Out of 8 crystals of space group P4/mmm that contain ruthenium, the aim was to find one with a maximum zone-centre phonon frequency without LO shift of 476.25 cm⁻¹, allowing 10.00 cm⁻¹. Candidates were calculated one after another with PW91 in VASP 6.6.1. The table below lists the mean nearest-neighbour distance of each candidate, taken from earlier calculations.

| candidate | mean nearest-neighbour distance (Å) |
|---|---|
| RuW | 2.7563 |
| TaRu | 2.7617 |
| Al2CuRu | 2.5893 |
| Ti2CuRu | 2.6636 |
| Be2PtRu | 2.4232 |
| NbRu | 2.7680 |
| Nb2CuRu | 2.7478 |
| RuMo | 2.7511 |

Among crystals of space group P4/mmm that contain ruthenium, earlier results showed that the maximum zone-centre phonon frequency without LO shift was mostly lower where the mean nearest-neighbour distance was larger. The search followed this trend.

For the first candidate, Nb2CuRu, the calculation gave 205.89 cm⁻¹. The last value fell short of the target, so Be2PtRu, with its smaller mean nearest-neighbour distance of 2.4232 Å, was calculated next, giving 471.01 cm⁻¹. This crystal fell within the tolerance, so the search was complete after two runs.